Searching among crystals of space group P4/mmm for a chosen mean nearest-neighbour distance

Among 14 crystals of space group P4/mmm, the task is to identify a crystal whose mean nearest-neighbour distance equals 2.29 Å within 0.03 Å. Each candidate in turn is calculated with r2SCAN in VASP. The table below lists the candidates together with their mean atomic mass, which is already known.

| candidate | mean atomic mass (u) |
|---|---|
| CsLaSi2O6 | 42.40 |
| AlInSe2 | 74.94 |
| TaWSi4 | 79.52 |
| Ba2TaOsO6 | 74.18 |
| ZnCdO2 | 52.45 |
| Al4CoPtRu2 | 70.51 |
| GaPt5P | 153.73 |
| Ga2CoIr | 97.65 |
| Ba2TiTaO6 | 59.95 |
| HfTaIr6 | 189.09 |
| SrCaTe2 | 95.72 |
| MnFePt6 | 160.16 |
| K2TaSbO6 | 47.69 |
| NiCu5 | 62.74 |

Among crystals of space group P4/mmm, earlier results show that those with a higher mean atomic mass mostly also have a larger mean nearest-neighbour distance. This trend guided the choice of candidates.

1. The first candidate is Al4CoPtRu2, and its mean nearest-neighbour distance comes out as 2.54 Å.
2. Since the result lies above the target, the next candidate should have a lower mean atomic mass. This is K2TaSbO6, with 47.69 u, and its calculation gives 2.15 Å.
3. A linear estimate from the two most recent results places the target near a mean atomic mass of 55.88 u. Among the crystals left, ZnCdO2, with 52.45 u, is closest and yields 2.27 Å.

At 2.27 Å, ZnCdO2 falls within the tolerance, and it is taken as the answer. In all, three runs were needed.